In this example, the pressure is sought at which the mean nearest-neighbour distance of SiO2 (rutile) reaches 1.758 Å, within 0.001 Å. The question is answered by calculations with PBEsol in Quantum ESPRESSO. It should be kept in mind that runs are possible at 0, 4, 8 and 16 GPa and at no other settings.

A value of 1.748 Å is found in the first run, which is made at 16 GPa.

The result obtained so far is too low. This can be corrected by using the fact that pressure usually brings the atoms closer together. On that basis 8 GPa is chosen, giving 1.757 Å.

The required accuracy has been reached, and the search is finished with two runs.